Which share of N replaced by P puts the lattice parameter c of InN (wurtzite) at 5.8276 Å, allowing 0.0600 Å either way? Runs with PBEsol in Quantum ESPRESSO 7.5 provide the answer. The calculations could be run only at 0, 25, 50, 87.5 and 100 %.

The first run, at 25 %, gives 5.9840 Å. Too high, then. One point alone does not reveal the direction, so the next run is at 0 %. It returns 5.7030 Å. No setting hits the target. The results for 0 % and 25 %, two neighbouring settings, bracket 5.8276 Å. Both miss by more than the tolerance. The nearest is 0 %, which gives 5.7030 Å. Drawing a straight line between the two results puts the target at roughly 11 %.